### The biaxial strain in the (0001) plane at which Al6GaN7 (R3m) attains a given minimum direct gap

For Al6GaN7 (R3m), the aim is a minimum direct gap of 3.81 eV, within 0.02 eV, by adjusting the biaxial strain in the (0001) plane. Each run is calculated with r2SCAN+D3(BJ) in VASP 6.6.1. The geometries come from an earlier relaxation with PBEsol. Calculations are available only at -3, -1.5, 0, +1.5 and +3 %.

Starting at +1.5 %, the result is 3.71 eV. The value is too low, but one run cannot show the direction. A second run at 0 % gives 3.82 eV. With this value inside the tolerance, no further runs are needed. By interpolation between the runs, the setting for exactly 3.81 eV is about +0.14 %.